This search aims to find which of 10 sheets that contain hafnium reaches a minimum direct gap of 1.080 eV, to within 0.040 eV. The calculations use r2SCAN+D3(BJ) in VASP, one crystal after another.

For every candidate, the mean nearest-neighbour distance is known from previous calculations, as the following table shows.

| candidate | form | mean nearest-neighbour distance (Å) |
|---|---|---|
| ZrHf3Se8 | single layer | 2.6673 |
| ZrHfS4 | single layer | 2.5447 |
| ZrHf4S10 | single layer | 2.5377 |
| HfPt3Se5S3 | single layer | 2.4602 |
| Hf2Se3S | 3 layers | 2.5982 |
| Zr2HfTiSe8 | 2 layers | 2.6265 |
| HfSn2S6 | single layer | 2.5528 |
| ZrHfSe2S2 | single layer | 2.5842 |
| Hf4TiSnS12 | single layer | 2.5044 |
| HfPt2S6 | single layer | 2.4159 |

The choice is guided by a trend seen in earlier results for sheets that contain hafnium: those with a larger mean nearest-neighbour distance mostly have a smaller minimum direct gap.

1. The calculation begins with ZrHf3Se8 and returns 0.935 eV.
2. The result falls short, which calls for a crystal with a smaller mean nearest-neighbour distance. The choice falls on Zr2HfTiSe8, at 2.6265 Å, and the calculation gives 0.386 eV.
3. Against expectation, Zr2HfTiSe8 takes the value away from the target. The mean nearest-neighbour distance alone cannot decide the matter, and the search goes on. Being too low, the result points towards a smaller mean nearest-neighbour distance, so ZrHf4S10 is tried next. Its mean nearest-neighbour distance is 2.5377 Å, and it yields 1.588 eV.
4. Joining the last two results with a straight line points to a mean nearest-neighbour distance of about 2.5752 Å. Among those still untried, ZrHfSe2S2 (2.5842 Å) is nearest, and its result is 1.090 eV.

The result sits close enough to the target to settle the matter, and the search ends with this crystal after four runs.